We vary the shear strain between [001] and [110] for Al (fcc). The goal is a Fermi velocity of 17.018 ×10⁵ m/s, within 0.020 ×10⁵ m/s. The calculations use mTASK in VASP. These calculations start from structures relaxed with r2SCAN. Only a fixed set of settings is available. These are 0, +1.12, +2.25 and +3.38 %.

At 0 %, the first run gives 17.332 ×10⁵ m/s. The first run sits at one end of the available settings. Its value is too high. Settings on one side remain to be tried. Next comes +1.12 %, with a result of 17.248 ×10⁵ m/s. Draw a straight line through the last two results. It meets the target near +4.2 %. The closest setting we can use is +3.38 %, which gives 17.022 ×10⁵ m/s. The tolerance is met. The search took three runs in total.